Goal: find the biaxial strain in the (0001) plane at which Cd2GeSnO6 (R3) has an effective hole mass of 1.97 mₑ, give or take 0.01 mₑ. Method: PBE in VASP. For this check, the available settings are -1, -0.5, 0, +0.5 and +1 %, so the answer has to come from one of those.

Starting at 0 % gives 2.06 mₑ. That's too high, and one run doesn't show which way to go, so the next is at -0.5 %. It gives 1.97 mₑ. This one is inside the tolerance, and the search ends with two runs.